The task is to find the pressure that gives ZnSnO3 (R32) a band gap of 1.396 eV within 0.020 eV. Each run is a PBEsol calculation in GPAW 26.7.0. Runs are restricted to the following settings: 0, 5, 10 and 15 GPa.

The first run, at 15 GPa, gives 1.479 eV. The first result, taken at the outermost setting, exceeded the target. The search can only move one way from there, so 5 GPa followed, giving 1.284 eV.

Linearly, the last two runs point to about 10.7 GPa. The nearest setting is 10 GPa, and the calculation there gives 1.388 eV. With this result inside the tolerance, the search is complete after three runs.